### Picking one of the crystals of space group P-6m2 that contain magnesium by its Debye temperature

We want to find, among 14 crystals of space group P-6m2 that contain magnesium, one whose Debye temperature is 122.6 K to within 20.0 K. Each candidate is calculated in turn with PET-OMat-S in UPET. From previous calculations we already know the mean nearest-neighbour distance of each candidate. These values are listed here.

```
candidate      mean nearest-neighbour distance (Å)
MgVAsP                                      2.5189
Li2Y2MgSn                                   2.9628
Mg2ScSe3F                                   2.5820
MgCd3                                       3.0831
LiMgCo12P8                                  2.2658
Mg2TeSe                                     2.8566
Mg2CrMoN4                                   2.0861
Y2MgS4                                      2.5292
SrMgGe                                      2.9593
MgTiIn2N4                                   2.0901
YMg                                         3.3287
MgPb3                                       3.3401
MgMn6Al2GaAs3                               2.5576
Sr7Mg                                       4.0908
```

The choice is guided by a pattern seen in earlier results for crystals of space group P-6m2 that contain magnesium: a larger mean nearest-neighbour distance mostly comes with a lower Debye temperature.

The first candidate is Mg2CrMoN4, and its Debye temperature comes out as 874.7 K.

That is too high, so a crystal with a larger mean nearest-neighbour distance is next: Sr7Mg, whose mean nearest-neighbour distance is 4.0908 Å. It gives 121.3 K.

This crystal therefore fulfils the search, which ends after two runs.